TiAlCo2 (P4/mmm): adjusting the strain along [001] under uniaxial stress to match a given Fermi velocity

We want the strain along [001] under uniaxial stress that brings the Fermi velocity of TiAlCo2 (P4/mmm) to 2.629 ×10⁵ m/s, with a tolerance of 0.008 ×10⁵ m/s. To find it, we run calculations with LDA in VASP at several settings. Keep in mind that results can be obtained for -4.5, -3, -1.5 and 0 % only, so those are the settings we can check.

As a starting point we take 0 %, which gives 2.604 ×10⁵ m/s. We began at one end of the range and got a value below the target. The search can only continue in one direction now. Trying -3 % gives 2.670 ×10⁵ m/s. The last two runs define a straight line that meets the target at around -1.1 %. At -1.5 %, the closest setting, we get 2.645 ×10⁵ m/s. Here the search runs out of settings. Between the neighbours -1.5 % and 0 % the result passes through 2.629 ×10⁵ m/s, but neither lands within the tolerance. We report -1.5 % as the closest, with 2.645 ×10⁵ m/s, and note that a straight line between the two results meets the target at about -0.9 %.